We search for the biaxial strain in the (010) plane that brings the mean nearest-neighbour distance of SnO2 (Pbcn) to 2.0393 Å ± 0.0010 Å. All runs use PET-MAD-S 1.6 in UPET 0.3.1. Runs are possible only at -2, -1, 0, +1 and +2 %.

The search begins at −2 %, which gives 2.0255 Å. The last result is too low, and stretching a crystal usually moves its atoms apart. The next setting is 0 %. It yields 2.0364 Å. Drawing a straight line through the last two results gives about +0.5 %. At +1 %, the nearest setting, the result is 2.0428 Å. The search ends without a match. The target of 2.0393 Å sits between the results for 0 % and +1 %. These settings are adjacent, and neither result is close enough. The best is 0 %, giving 2.0364 Å. Interpolating linearly gives an estimate of about +0.5 %.